This section looks for the biaxial strain in the (10-10) plane that gives AlGa2N3 (P3m1) a mean nearest-neighbour distance of 1.9518 Å, allowing a tolerance of 0.0010 Å. The calculations were carried out with PBE in VASP. The calculations were limited to the settings -1.2, 0, +1.2 and +2.4 %. Any answer therefore refers to one of these values rather than to a point in between.

At 0 %, the first calculation gives 1.9360 Å.

It is known that stretching a crystal usually moves its atoms apart. As the result up to this point was too low, this pointed towards +1.2 %, which gave 1.9445 Å.

A straight line through the last two runs reaches the target at about +2.2 %. The nearest available setting is +2.4 %, which gives 1.9520 Å.

The result is within the tolerance of the target, so the search finished after three runs.